Which thickness of a film with (100) faces gives VO2 (rutile) the surface energy I want

At which thickness of a film with (100) faces does the surface energy of VO2 (rutile) reach 0.698 J/m², within 0.001 J/m²? I answered this with PBEsol calculations in Quantum ESPRESSO. I have 4.5, 6.8, 9.1 and 11.3 Å to choose from when setting up runs, and nothing in between.

I began with 11.3 Å and got 0.695 J/m².

Since the starting setting was already an extreme one and the result was too low, I could only move in one direction. The next run, with 9.1 Å, gives 0.698 J/m².

The target of 0.698 J/m² is met within the tolerance, and the search stops.